Using HSEsol in VASP 6.6.1, we go through 10 crystals that contain oxygen one by one, looking for a band gap of 4.1 eV within 0.2 eV. All calculations start from structures relaxed with PBE. We already have the mean atomic mass for all candidates, as listed below.

| candidate | mean atomic mass (u) |
|---|---|
| ZrTiGe2O6 (Fm-3m) | 38.03 |
| AlPb2BiO6 (Fm-3m) | 74.64 |
| Ba3TiO5 (I4/mcm) | 59.98 |
| MgZrO3 (R3c) | 32.71 |
| TiSi2SnO8 (Pmmn) | 29.23 |
| AgBiO2 (P6_3/mmc) | 87.21 |
| Ba2SrTi3O9 (P3m1) | 43.32 |
| ZrGe2O6 (C222) | 36.94 |
| SrSnO3 (cubic perovskite) | 50.87 |
| TiO2 (Pbca) | 26.62 |

For crystals that contain oxygen, earlier calculations suggest that the mean atomic mass and the band gap tend to move in opposite directions: a higher mean atomic mass mostly means a smaller band gap. That guides which candidate to try.

The first candidate is MgZrO3, and its band gap comes out as 6.4 eV. The value lies above the target, and Ba3TiO5, whose mean atomic mass of 59.98 u is higher, is tried next. The result is 4.1 eV. So this is the one, and no further candidates need checking.